**A target band gap among crystals of space group C2/m**

This record follows a search through 10 crystals of space group C2/m for a band gap of 1.3 eV, within 0.1 eV. Each candidate is calculated in turn with G0W0@r2SCAN, using VASP. The crystal structures were relaxed beforehand with a different method, HSE06.

For all candidates the mean atomic mass is already known. It is listed here.

| candidate | mean atomic mass (u) |
|---|---|
| La2ScAlO6 | 44.58 |
| LaAlAu2O4 | 77.98 |
| Y2ScCu3O6 | 42.45 |
| LaScAu2O4 | 80.23 |
| CdPb5S6 | 111.73 |
| LaGaAu2O4 | 83.32 |
| YSc2Cu3O6 | 38.79 |
| La2ScGaO6 | 48.85 |
| LaInAu2O4 | 88.96 |
| Ti3Pb2O8 | 52.77 |

We rely on a trend seen in earlier results for crystals of space group C2/m. Those with a higher mean atomic mass mostly have a smaller band gap.

The search begins with LaScAu2O4, and the result is 3.6 eV. Since the result exceeds the target, the next choice is CdPb5S6, whose mean atomic mass of 111.73 u is higher. It yields 1.3 eV. That matches the target of 1.3 eV, so this crystal is the one sought.